# Selection of a crystal with a given substitution energy from point defects in crystals that contain carbon

This search determines which of 17 point defects in crystals that contain carbon reaches a substitution energy of -1.39 eV within 0.10 eV. The substitution energy is obtained with SevenNet-l3i5 in SevenNet, for one candidate per run.

The candidates and their change in volume per atom, as obtained in earlier calculations:

| candidate | crystal structure | defect | change in volume (%) |
|---|---|---|---|
| Ta2CN | Cmc2_1 | B-doped, cell of 32 atoms | 0.657 |
| Si6GeC | P3m1 | Al-doped, cell of 32 atoms | -0.565 |
| Zr3HfCN3 | R3m | S-doped, cell of 32 atoms | 2.506 |
| Hf2TiCN2 | P-3m1 | Zr-doped, cell of 24 atoms | 2.074 |
| MoSi4C5 | P3m1 | Sb-doped, cell of 40 atoms | 2.409 |
| Zr2SnC | P6_3/mmc | Si-doped, cell of 32 atoms | 2.845 |
| HfTa2C3 | P-3m1 | B-doped, cell of 24 atoms | 0.731 |
| HfTiCN | R3m | B-doped, cell of 28 atoms | 0.735 |
| TaNb2C3 | P2/m | Bi-doped, cell of 24 atoms | 3.596 |
| Y2CN2O2 | P6_3/mmc | Si-doped, cell of 42 atoms | 2.083 |
| Nb2PC | P6_3/mmc | O-doped, cell of 32 atoms | 0.164 |
| TaNbC2 | P-6m2 | S-doped, cell of 32 atoms | 2.183 |
| ZnGeCS | I2_12_12_1 | I-doped, cell of 32 atoms | 2.627 |
| Hf5C2N3 | R-3m | B-doped, cell of 30 atoms | 0.757 |
| TiTa3C4 | Pm-3m | B-doped, cell of 32 atoms | 0.671 |
| La6In2CO | P4/mmm | Se-doped, cell of 40 atoms | 3.645 |
| ZrTa6C7 | R-3m | P-doped, cell of 42 atoms | 1.886 |

In earlier results for point defects in crystals that contain carbon, crystals with a larger change in volume per atom mostly also had a higher substitution energy, and this is used to direct the search.

Run 1, Sb-doped MoSi4C5: 2.95 eV.

Since the value exceeds the target, the search moves to a smaller change in volume per atom. O-doped Nb2PC, at 0.164 %, gives -1.37 eV.

This crystal is the one sought, and the search ends.